Searching over the share of Ba replaced by Sr for a target band gap in BaO2 (I4/mmm)

For BaO2 (I4/mmm), which share of Ba replaced by Sr gives a band gap of 4.032 eV, to within 0.040 eV? Calculations with HSE06, run in VASP 6.6.1, will tell us. Before these calculations, all structures were relaxed using r2SCAN. Calculations can only be run at the following settings: 0, 25, 50, 75 and 100 %.

At 0 %, the first calculation gives 3.847 eV.

At the extreme setting the value is too low. With no setting further out to try, the search has to continue on the opposite side, and 25 % is the next candidate. Its result is 4.045 eV.

As this falls within the tolerance, we stop the search, having made two runs in total.

If we interpolate between the runs, exactly 4.032 eV corresponds to about 23.4 %.